# Finding the biaxial strain in the (001) plane that gives Cd2Rh (P4/mmm) the wanted Fermi velocity

The task is to find out at which biaxial strain in the (001) plane the Fermi velocity of Cd2Rh (P4/mmm) equals 7.22 ×10⁵ m/s, within 0.04 ×10⁵ m/s, using calculations with WC in GPAW. One practical point before we go on: calculations can be done only at -0.8, 0, +0.8 and +1.6 %.

Our first run is at 0 %. It gives 7.49 ×10⁵ m/s.

We are above the target, and one run is not enough to know the direction. So the next run is at −0.8 %, and it gives 7.78 ×10⁵ m/s.

The linear estimate from the last two runs is about +0.74 %. The closest setting we can use is +0.8 %, which gives 7.21 ×10⁵ m/s.

That is close enough to the target of 7.22 ×10⁵ m/s, so the search stops here after three runs.